### The density of Ir (hcp) as a function of pressure

We ask at which pressure the density of Ir (hcp) reaches 23.5 g/cm³, within 0.1 g/cm³. LDA calculations in SIESTA 5.4.2 answer this. Calculations are available only at 0, 5, 10, 15 and 20 GPa.

The first run, at 15 GPa, gives 23.8 g/cm³. The current result is too high. It is known that pressure raises the density. The search therefore moves to 10 GPa, which gives 23.5 g/cm³. The target is reached within the tolerance. In total, two runs were made.